Sought is the crystal among 9 crystals with the rock-salt structure with a density of 16.8 g/cm³, within 0.4 g/cm³. The density is calculated one candidate at a time with RPBE+D3(BJ) in GPAW. The candidates are listed with their known mean atomic mass.

```
candidate	mean atomic mass (u)
CaO	28.04
HgS	116.33
CdO	64.20
TiC	29.94
MgO	20.15
ZrN	52.62
HfN	96.25
ZrC	51.62
TaN	97.48
```

Earlier results for crystals with the rock-salt structure show that those with a higher mean atomic mass mostly have a higher density. This is used to guide the choice of candidates.

First, TiC is calculated. Its density is 5.6 g/cm³.

This is too low, so a crystal with a higher mean atomic mass is taken next: TaN, with 97.48 u. It gives 16.7 g/cm³.

With 16.7 g/cm³, TaN meets the target of 16.8 g/cm³. In all, two runs were made.